The task is to find the biaxial strain in its plane at which the minimum direct gap of GaSe (single layer) reaches 2.129 eV, within 0.030 eV. This is determined by calculations with PBEsol+D3 in GPAW. Settings other than 0, +0.75, +1.5 and +2.25 % cannot be run.

At +2.25 %, the calculated value is 1.773 eV. The first run used a setting at one end of the range, and its result was too low. Only settings on one side of it remain, so +0.75 % is run next. It gives 2.109 eV. This meets the target of 2.129 eV within the tolerance, and the search stops here.